Setting the mean nearest-neighbour distance of HfTiCl8 (P2): a search over share of Cl replaced by Br

Search over share of Cl replaced by Br for HfTiCl8 (P2). Goal: mean nearest-neighbour distance 2.45 Å ± 0.01 Å. Each run uses PET-MAD-S 1.6+D3(BJ) in UPET. Runs are available only at 0, 12.5, 62.5, 75 and 100 %.

Run 1 at 12.5 % yields 2.33 Å.

Since the value is too low and a single run gives no direction, the next run is at 75 %. Result: 2.44 Å. The target was 2.45 Å. This result is within tolerance, and the search stops here.